Among 13 crystals of the Cu3Au type that contain palladium, the aim was to find one with an elastic constant C12 of 117.10 GPa within 4.00 GPa. The elastic constant C12 was calculated for one candidate at a time with PBEsol in VASP 6.6.1. The table below gives the formation energy for each candidate, as obtained in previous calculations.

| candidate | formation energy (eV/atom) |
|---|---|
| TiPd3 | -0.673 |
| Pd3Sn | -0.543 |
| MgPd3 | -0.456 |
| CoPd3 | 0.061 |
| Mn3Pd | 0.140 |
| VPd3 | -0.245 |
| PdPt3 | -0.026 |
| TaPd3 | -0.338 |
| Pd3Ir | 0.133 |
| LaPd3 | -0.787 |
| YPd3 | -0.862 |
| AuPd3 | -0.051 |
| ScPd3 | -0.855 |

Earlier results for crystals of the Cu3Au type that contain palladium had shown a tendency for those with a higher formation energy to have a higher elastic constant C12 as well, and the search made use of this.

1. Starting with PdPt3, we obtained 237.50 GPa.
2. As the last result was too high, the search moved to a lower formation energy and took ScPd3 (-0.855 eV/atom), giving 138.55 GPa.
3. The next candidate, YPd3, was chosen for its lower formation energy of -0.862 eV/atom, because the previous value was too high. It gave 118.33 GPa.

This crystal was therefore the one sought, and the search ended.